The question here is which pressure brings the lattice parameter a of TaCuAg2Te4 (P-42m) to 6.281 Å, within 0.020 Å. I ran r2SCANh in the unnamed plane-wave code to find it. The available runs cover 0, 1.5, 3 and 6 GPa and nothing in between.

My first calculation is at 0 GPa. It gives 6.410 Å. With the value too high, I used what is known from physics: pressure usually shortens the lattice parameters. That pointed me to 3 GPa, and the run gave 6.184 Å. The linear estimate from the last two points is 1.7 GPa. I take 1.5 GPa as the nearest available setting. It gives 6.283 Å. This result meets the target within the tolerance, and three runs were enough.